**Search among films that contain potassium for a target ionisation energy**

Among 8 films that contain potassium, the search looks for an ionisation energy of 3.904 eV, allowing 0.200 eV. Each candidate is calculated separately with HSE06@PBE in GPAW 26.7.0. The geometries had been relaxed with r2SCAN before the present calculations. The table lists the band gap of every candidate, taken from earlier calculations.

| candidate | crystal structure | film | band gap (eV) |
|---|---|---|---|
| K2NaAlF6(110) | Fm-3m | 8.6 Å | 7.4 |
| K5Br2Cl3(100) | C2/m | 19.9 Å | 5.1 |
| K2PtC2(11-20) | P-3m1 | 12.7 Å | 1.1 |
| KSb2(010) | C2/m | 6.3 Å | 0.2 |
| KClO3(11-20) | R3m | 17.1 Å | 6.6 |
| KYS2(11-20) | R-3m | 8.1 Å | 3.7 |
| KAuS(100) | Cmcm | 9.4 Å | 2.9 |
| KBiS2(11-20) | R-3m | 6.2 Å | 1.4 |

The search is guided by earlier results for films that contain potassium, in which a larger band gap mostly came with a higher ionisation energy.

For KYS2(11-20), the first candidate, the ionisation energy is 5.382 eV. The value is too high. The candidate KBiS2(11-20) has a smaller band gap, 1.4 eV, and its result is 4.624 eV. Too high. A crystal with a smaller band gap is chosen, KSb2(010) (0.2 eV), and gives 2.511 eV. The last two results define a straight line that reaches the target at a band gap of about 1.0 eV. The next candidate, K2PtC2(11-20) (1.1 eV), gives 3.234 eV. Outcome: no crystal found. Taken together, the results and the search rule put the expected band gap between 1.1 eV and 1.4 eV. None of the candidates not yet computed falls in this interval. Closest value obtained: 3.234 eV, for K2PtC2(11-20).